## Finding the pressure at which Zr2NO (R-3m) reaches a target mean nearest-neighbour distance

Exercise: at which pressure does the mean nearest-neighbour distance of Zr2NO (R-3m) reach 2.2403 Å, within 0.0010 Å? Calculations with PBEsol in VASP answer this. The search is restricted to 0, 2.5, 5, 7.5 and 10 GPa, since no other settings can be run.

A first run at 0 GPa yields 2.2533 Å. The value is too high. We know that pressure usually brings the atoms closer together, so 2.5 GPa is the setting to try, and it yields 2.2465 Å. A straight line through the last two runs reaches the target at about 4.8 GPa. The nearest available setting is 5 GPa, which gives 2.2399 Å. The result meets the target 2.2403 Å within the tolerance, so no further run is needed.

The runs are listed below in the order in which they were made.

```
pressure (GPa)  mean nearest-neighbour distance (Å)
0                                            2.2533
2.5                                          2.2465
5                                            2.2399
```